Finding the pressure that gives Ru (hcp) a chosen mean nearest-neighbour distance

EAM calculations in LAMMPS 22 Jul 2025 are used to find the pressure at which the mean nearest-neighbour distance of Ru (hcp) equals 2.6454 Å to within 0.0008 Å. Runs are available at 0, 4, 8, 12 and 16 GPa and at no other settings.

At 16 GPa, the starting point, the calculation yields 2.6368 Å. The value obtained so far is too low. Since pressure usually brings the atoms closer together, the next run uses 8 GPa, which gives 2.6418 Å. A straight line through the last two runs reaches the target at about 2.2 GPa. The nearest available setting is 4 GPa, which gives 2.6455 Å. With this result inside the tolerance, we stop after three runs.

All runs discussed so far are collected in the following table, in the order they were carried out.

```
pressure (GPa)	mean nearest-neighbour distance (Å)
16	2.6368
8	2.6418
4	2.6455
```